### Finding the biaxial strain in the (001) plane that gives CaTe (rock salt) a chosen density

The question here is which biaxial strain in the (001) plane brings the density of CaTe (rock salt) to 4.32 g/cm³, with a tolerance of 0.01 g/cm³. The runs were done with PET-OMat-S in UPET. Runs are possible only at the following settings: -1, 0, +1 and +2 %.

Starting at 0 %, we get 4.25 g/cm³.

Our value is too low. It is known that stretching a crystal usually lowers its density. Following that, we try −1 % and obtain 4.32 g/cm³.

This meets the target of 4.32 g/cm³ within the tolerance, so no further runs are needed. In total the search took two runs.